Picking a crystal from point defects in crystals that contain indium by its maximum gap near the Fermi level

This page records a search among 14 point defects in crystals that contain indium for a maximum gap near the Fermi level of 0.649 eV (tolerance 0.040 eV). Calculations were done one by one with r2SCAN+D3(BJ) in the unnamed code. I collected the distance to the site's neighbours of the candidates from earlier calculations in this table:

| candidate | crystal structure | defect | mean distance to neighbours (Å) |
|---|---|---|---|
| GaInTeSe | R3m | 25% Si | 2.65 |
| ScAlIn2O6 | P-6m2 | F-doped, cell of 30 atoms | 2.11 |
| InCuTe2 | I-42d | Br-doped, cell of 32 atoms | 2.78 |
| In2Ag2Se3S | C2 | Cl-doped, cell of 32 atoms | 2.80 |
| In2S3 | R-3c | Ag-doped, cell of 40 atoms | 2.59 |
| InSb | zinc blende | Y-doped, cell of 32 atoms | 2.96 |
| GaInN2 | Cm | C-doped, cell of 36 atoms | 2.09 |
| Ga2In2As3P | R3m | Sn-doped, cell of 32 atoms | 2.59 |
| GaIn3Te2Se2 | P3m1 | Cd-doped, cell of 32 atoms | 2.79 |
| GaIn3Se3S | P3m1 | Pb-doped, cell of 32 atoms | 2.83 |
| In2SeS | P6_3mc | P-doped, cell of 32 atoms | 2.51 |
| Ga3InSe4 | P3m1 | Al-doped, cell of 32 atoms | 2.44 |
| CuInS2 | I-42d | Li-doped, cell of 32 atoms | 2.37 |
| InSbS | C2/m | O-doped, cell of 36 atoms | 2.13 |

For point defects in crystals that contain indium, earlier results point to a pattern: a larger distance to the site's neighbours usually comes with a smaller maximum gap near the Fermi level. That is what I went by here.

For Al-doped Ga3InSe4, the first one I calculated, the maximum gap near the Fermi level is 1.267 eV. Too high. I moved to GaInTeSe with 25% Si, whose distance to the site's neighbours is larger at 2.65 Å, and got 0.507 eV. Since the result is below the target, I picked Ag-doped In2S3, with a smaller distance to the site's neighbours of 2.59 Å. Its result is 0.524 eV. Too low. I moved to P-doped In2SeS, whose distance to the site's neighbours is smaller at 2.51 Å, and got 0.626 eV. This is the crystal I was looking for, so the search ends here.